To find a crystal among 10 crystals of space group P-31m whose density is 5.4 g/cm³, within 0.2 g/cm³, we run PBE calculations in VASP for one candidate at a time. The candidates and their known mean atomic mass are these:

| candidate | mean atomic mass (u) |
|---|---|
| HfMoTe6 | 130 |
| V2MoS6 | 43 |
| YC12 | 18 |
| Ti6O | 43 |
| Hf2O | 124 |
| Si5As3 | 46 |
| Mg3BeS | 23 |
| GaAs3 | 74 |
| NaP3 | 29 |
| Ga3Se | 72 |

Since earlier results for crystals of space group P-31m show that a higher mean atomic mass mostly goes with a higher density, this trend serves as a guide in the search.

For Hf2O, the first candidate, the result is 13.4 g/cm³. The value lies above the target, so the next candidate should have a lower mean atomic mass. We choose NaP3 (29 u) and obtain 2.2 g/cm³. Following a straight line through the previous two results leads to a mean atomic mass of about 56 u, so the next candidate is Si5As3, at 46 u. It gives 3.4 g/cm³. From a linear estimate based on the last two candidates, a mean atomic mass of about 74 u should meet the target. The nearest remaining crystal is GaAs3, with 74 u, and its result is 5.3 g/cm³. That settles the search: this crystal is the one that was looked for.